The task is to find, among 12 crystals of space group Pmm2 that contain platinum, a crystal whose volume per atom is 12.66 Å³ within 0.10 Å³. Each candidate is calculated in turn with SevenNet-l3i5, using SevenNet 0.13.0.

Known values of the mean atomic mass for the candidates are listed here.

<table>
<tr><th>candidate</th><th>mean atomic mass (u)</th></tr>
<tr><td>Zn4PdPt3</td><td>119.1</td></tr>
<tr><td>PtRuW2</td><td>166.0</td></tr>
<tr><td>CuPtW2</td><td>156.6</td></tr>
<tr><td>Ga2Cd3Pt3</td><td>132.7</td></tr>
<tr><td>Mg3Ga2Pt3</td><td>99.7</td></tr>
<tr><td>PtIrW2</td><td>188.7</td></tr>
<tr><td>MnCoNiPt</td><td>91.9</td></tr>
<tr><td>ZnCoPdPt</td><td>106.5</td></tr>
<tr><td>MnFe2Pd4Pt5</td><td>130.6</td></tr>
<tr><td>Al4NiPt2Ir</td><td>93.6</td></tr>
<tr><td>FeNi2Pt</td><td>92.1</td></tr>
<tr><td>Zn3Ga2Pt3</td><td>115.1</td></tr>
</table>

Among crystals of space group Pmm2 that contain platinum, a higher mean atomic mass mostly goes with a larger volume per atom, as earlier results show. The search uses this to pick candidates. We start with MnFe2Pd4Pt5 and obtain 15.01 Å³. The result is too high. With a lower mean atomic mass of 91.9 u, MnCoNiPt is next and gives 12.68 Å³. This is the crystal sought. It was found after two runs.